This search goes through 12 crystals that contain platinum until one reaches a Debye temperature of 255.6 K within 4.0 K. Calculations use EAM in LAMMPS 22 Jul 2025, one candidate at a time.

Previous calculations provide the mean nearest-neighbour distance of every candidate, as listed below.

\begin{tabular}{lrr}
\hline
candidate & structure & mean nearest-neighbour distance (Å) \\
\hline
NiPd2Pt2 & Cm & 2.6682 \\
FeNi6Pt & P4/mmm & 2.4892 \\
AlCu2Pt & I-4m2 & 2.6328 \\
Fe3Co4Ni4Pt & Pmm2 & 2.4999 \\
Co2CuPt & P2/m & 2.5543 \\
Fe4CoPt5 & P4/mmm & 2.6154 \\
ZrAu7Pt & Imm2 & 2.8695 \\
CoNi2Pt2 & R3m & 2.5449 \\
Fe3CoNi5Pt3 & Pmmm & 2.5085 \\
Fe12PdPt3 & I4/mmm & 2.5654 \\
Fe2Co2NiPt & Amm2 & 2.4422 \\
Co4NiCu2Pt & P2/m & 2.5112 \\
\hline
\end{tabular}

Earlier results for crystals that contain platinum show that those with a larger mean nearest-neighbour distance mostly have a lower Debye temperature. This guides the choice of the next candidate.

For CoNi2Pt2, the first candidate, the calculated Debye temperature is 284.4 K.

That is too high, so a crystal with a larger mean nearest-neighbour distance comes next: Fe4CoPt5, with a mean nearest-neighbour distance of 2.6154 Å. It gives 274.0 K.

Since the value is too high, we choose AlCu2Pt, whose mean nearest-neighbour distance is larger at 2.6328 Å. The result is 258.3 K.

It is the crystal that was looked for, found after three runs.